**Searching films with (110) faces for a wanted electron affinity**

To find which of 11 films with (110) faces comes within 0.100 eV of an electron affinity of 0.540 eV, I ran r2SCAN in the unnamed plane-wave code for one candidate at a time. The band gap for each candidate, from earlier calculations:

\begin{tabular}{lrrr}
\hline
candidate & crystal structure & film & band gap (eV) \\
\hline
Mg2V2O7(110) & C2/m & 15.1 Å & 3.05 \\
Th5Si5Se4O16(110) & – & 13 Å, Se at the surface & 2.00 \\
Li2S(110) & antifluorite & 4.0 Å & 3.94 \\
AlN(110) & zinc blende & 4.6 Å & 2.08 \\
InSb(110) & zinc blende & 7.0 Å & 0.45 \\
Sr2SnO4(110) & Cmce & 10.4 Å & 2.73 \\
C(110) & diamond & 18.9 Å, H-capped & 2.37 \\
LiF(110) & rock salt & 10.1 Å & 6.95 \\
CuI(110) & zinc blende & 6.3 Å & 1.24 \\
GaAlSb2(110) & I-42d & 4.3 Å & 1.48 \\
Ti3Pb2O8(110) & C2/m & 16.0 Å & 2.37 \\
\hline
\end{tabular}

In earlier results for films with (110) faces, the electron affinity was mostly smaller where the band gap was larger. I took this as the guide for the search.

Li2S(110) comes first. The calculation gives 1.492 eV.

That is too high, so the next candidate has a larger band gap: LiF(110), at 6.95 eV. It gives 0.608 eV.

This crystal is the one being sought, so the search ends after two runs.